Calculations with PBEsol in Quantum ESPRESSO 7.5 determine the pressure at which the density of CuRh2O4 (spinel) comes to 7.37 g/cm³, within 0.02 g/cm³. The available settings are limited to 0, 3, 6 and 9 GPa.

The run at 0 GPa comes first and gives 7.26 g/cm³. It is known that pressure raises the density. The value so far being too low, 6 GPa was chosen next and gave 7.48 g/cm³. By a straight line through the two latest values, the target lies at about 3.0 GPa. At 3 GPa, the nearest setting, the result is 7.38 g/cm³. The target of 7.37 g/cm³ is met within the tolerance, and the search is complete.